The question is at which pressure the minimum direct gap of ScAl2GaN4 (Cm) reaches 3.38 eV, within 0.02 eV. We answer it with PBE calculations in VASP. We can only run the calculation at a fixed set of settings, namely 0, 2.5, 5, 7.5 and 10 GPa.

Starting at 5 GPa, the result is 3.34 eV. That's under the target, and a single run doesn't show the direction. So we try 10 GPa, and that gives 3.51 eV. Since the target falls between what we got at 5 GPa and at 10 GPa, the next run is at 7.5 GPa, in between. That gives 3.43 eV. Neither 5 GPa nor 7.5 GPa gives a result within the tolerance of the goal, even though 3.38 eV lies between them and they are neighbours. The closer one is 5 GPa, which gives 3.34 eV. Interpolating linearly between the two results, we would expect to reach the target at about 6.1 GPa.